Screening crystals that contain lead by formation energy

The task: among 11 crystals that contain lead, find one with a formation energy of -1.06 eV/atom, within 0.09 eV/atom. Each candidate is calculated in turn with RPA@r2SCAN in VASP. All structures come from an earlier relaxation with HSE06. Known beforehand is the mean atomic mass of each candidate:

```
candidate                  mean atomic mass (u)
PbGeO3 (cubic perovskite)                    66
ScTaPb2O6 (Fm-3m)                            74
SiPbO3 (cubic perovskite)                    57
HgPbTe2 (P-4m2)                             166
Ti2SnPbO6 (I4mm)                             52
ZrAl2PbO6 (R32)                              45
SrGe2PbO6 (Fm-3m)                            54
Sr3PbO4 (Pm-3m)                              67
MgPb2S3 (P-3m1)                              89
HgPbS2 (P-4m2)                              118
HgPbSe2 (P-4m2)                             141
```

For crystals that contain lead, earlier results help. When the mean atomic mass is higher, the formation energy is mostly higher as well. The choice follows this trend. The first candidate is SiPbO3. Its formation energy comes out at -2.02 eV/atom. That is too low. So a crystal with a higher mean atomic mass comes next: MgPb2S3, whose mean atomic mass is 89 u. It gives -1.02 eV/atom. Close enough. This is the crystal with a result near -1.06 eV/atom, and no more candidates are needed.